**Which of the crystals that contain barium has the wanted band gap**

The aim is to identify, among 13 crystals that contain barium, a crystal with a band gap of 3.14 eV within 0.20 eV, calculating the band gap of one candidate after another with LDA in GPAW. All structures were first relaxed with PBEsol, and the properties were then calculated on those geometries. The mean atomic mass of every candidate is already known and is listed below.

```json
[
  {"candidate": "BaSrZr2O6 (Amm2)", "mean atomic mass (u)": 50},
  {"candidate": "Ba2CuMoSe6 (I4/m)", "mean atomic mass (u)": 91},
  {"candidate": "Ba2SrTi3O9 (Pm)", "mean atomic mass (u)": 43},
  {"candidate": "BaPb3S4O12 (Pm)", "mean atomic mass (u)": 54},
  {"candidate": "Ba2NiMoO6 (Fm-3m)", "mean atomic mass (u)": 53},
  {"candidate": "Ba2ZrTiO6 (Fm-3m)", "mean atomic mass (u)": 51},
  {"candidate": "Ba2BiSbO6 (C2/m)", "mean atomic mass (u)": 70},
  {"candidate": "BaAg2Pb (R-3m)", "mean atomic mass (u)": 140},
  {"candidate": "BaCuTeF (P4/nmm)", "mean atomic mass (u)": 87},
  {"candidate": "Ba2ZrSnO6 (Fm-3m)", "mean atomic mass (u)": 58},
  {"candidate": "BaSrHf2O6 (P4/mmm)", "mean atomic mass (u)": 68},
  {"candidate": "BaIr2P2 (I4/mmm)", "mean atomic mass (u)": 117},
  {"candidate": "BaCl2 (Pnma)", "mean atomic mass (u)": 69}
]
```

The choice is guided by earlier results for crystals that contain barium, in which the band gap mostly falls as the mean atomic mass rises.

First to be calculated is BaCuTeF, which comes out at 0.85 eV. Since the result lies below the target, the next candidate should have a lower mean atomic mass. The crystal BaSrZr2O6, with 50 u, gives 3.19 eV. The value is close enough to the target of 3.14 eV, so the search ends with this crystal.